Of 9 crystals of space group Pm-3m that contain sulfur, the aim was to identify one with a density of 6.7 g/cm³, to within 0.1 g/cm³. The density was obtained with LDA in Quantum ESPRESSO, candidate by candidate.

The table below gives the mean atomic mass of every candidate, which was known beforehand.

```
candidate  mean atomic mass (u)
YPb3S4                      105
La4TeS3                      97
Sr4TeS3                      72
SrPb3S4                     105
Sc3PbS4                      59
Pb4SeS3                     125
Y3PbS4                       75
Pb4Se3S                     137
ScPb3S4                      99
```

Previous results for crystals of space group Pm-3m that contain sulfur indicated that the mean atomic mass and the density mostly rose together, with a higher mean atomic mass usually meaning a higher density. This informed the selection. First, La4TeS3 was calculated, with a result of 6.2 g/cm³. The result was too low. A candidate with a higher mean atomic mass was therefore chosen, YPb3S4 at 105 u, and it gave 7.3 g/cm³. A straight line through the last two results placed the target at a mean atomic mass of about 101 u. Of the remaining candidates, ScPb3S4 came nearest, with 99 u, and gave 7.1 g/cm³. No candidate was found to meet the requirement. From the computed values and the search rule, the mean atomic mass of the wanted crystal was expected to lie between 97 u and 99 u. None of the candidates not yet calculated fell there. The best result remained 7.1 g/cm³, obtained for ScPb3S4, after three runs in total.